## Finding the strain along [100] under uniaxial stress that gives Co2Pt3Rh (P4/mmm) a target volume per atom

I want the strain along [100] under uniaxial stress at which the volume per atom of Co2Pt3Rh (P4/mmm) reaches 13.995 Å³, within 0.004 Å³. I calculate it with PBE in the unnamed code. My choice is limited to -0.5, 0, +0.5 and +1 %.

At 0 % the result is 13.966 Å³.

The value so far is too low. Since stretching a crystal usually gives it more volume, I moved to +1 %, which gave 14.024 Å³.

The last two points, joined by a straight line, put the target near +0.50 %. Closest available: +0.5 %. It gives 13.995 Å³.

This is within tolerance: 13.995 Å³ at +0.5 %, after three runs.